The strain along [1-100] under uniaxial stress that gives KNbO3 (R3m) a chosen volume per atom

This entry finds the strain along [1-100] under uniaxial stress at which the volume per atom of KNbO3 (R3m) reaches 12.91 Å³, within 0.01 Å³. Calculations with PBEsol in VASP supply each value. Runs are possible at -1.5, -0.75, 0 and +1.5 % only.

The first run, at 0 %, gives 12.83 Å³. The current value is too low. It is known that stretching a crystal usually gives it more volume. This points the search to +1.5 %, and the run there gives 12.91 Å³. This meets the target of 12.91 Å³ within the tolerance, so no further run follows.